The question is at which share of Be replaced by Mg the mean nearest-neighbour distance of BeTe (zinc blende) reaches 2.45 Å. A tolerance of 0.02 Å is allowed. Calculations with r2SCAN+rVV10 in VASP answer it. The search is limited to the settings 0, 25, 75 and 100 %.

A run at 100 % comes first. It returns 2.79 Å.
An extreme setting was tried first. The value there is too high. Only one direction is left open. Setting 75 % is run next. It yields 2.60 Å.
The step helped, but not enough. We continue to 0 %. This gives 2.45 Å.
The result is close enough to 2.45 Å. No further run is needed.